The pressure at which the melting point of CoB (Pnma) reaches 2186 K, within 30 K, is determined from r2SCAN calculations performed with VASP. A machine-learned potential gave a first melting point, which was then corrected to r2SCAN. Only the settings 0, 5, 10 and 20 GPa were accessible to the calculations.

The search is started at 0 GPa, where 1878 K is obtained.
The value from the first run at an extreme setting was found to be too low, which left settings on one side only. 5 GPa was taken next and gave 1953 K.
The target is estimated at roughly 20.5 GPa by a straight line through the last two points. The calculation is performed at the nearest available setting, 20 GPa, giving 2281 K.
The results at 5 GPa and 20 GPa lie on either side of the target, so 10 GPa is chosen next. It yields 2116 K.
No setting meets the tolerance. The neighbouring settings 10 GPa and 20 GPa give results either side of the target of 2186 K, but neither lies close enough. The nearer is 10 GPa, with 2116 K, and a straight line between the two results reaches 2186 K at about 14.2 GPa.